Calculations with HSE06@PBE in GPAW were used to find the strain along [11-20] under uniaxial stress giving W4SeS7 (P3m1) a minimum direct gap of 2.05 eV, within 0.01 eV. The structures used here came from an earlier relaxation with rev-vdW-DF2. Only the settings -3, -2, -1 and 0 % were available for the runs.

A first run at 0 % gave 1.84 eV.

After the first run at an extreme setting gave a value that was too low, the search was limited to settings on one side. The result for -1 % was 1.91 eV.

The last two runs, joined by a straight line, met the target near -3.0 %. The next run used -3 %, as near as was available, and gave 2.04 eV.

This was close enough to 2.05 eV, and the search was closed after three runs.